Search over biaxial strain in the (001) plane for a target density in BaPCl (Cc)

For BaPCl (Cc), the biaxial strain in the (001) plane was sought at which the density equals 3.699 g/cm³ to within 0.006 g/cm³, using VASP with r2SCAN. Only the settings -3, -2, -1 and 0 % can be used for the runs.

The first run, at 0 %, gave 3.617 g/cm³. It is known that stretching a crystal usually lowers its density. Because the current value is too low, -1 % was chosen next, and it yielded 3.656 g/cm³. A linear estimate from the last two results places the target near -2.1 %. The closest available setting is -2 %, which gave 3.698 g/cm³. This lies within the tolerance, and the search was completed.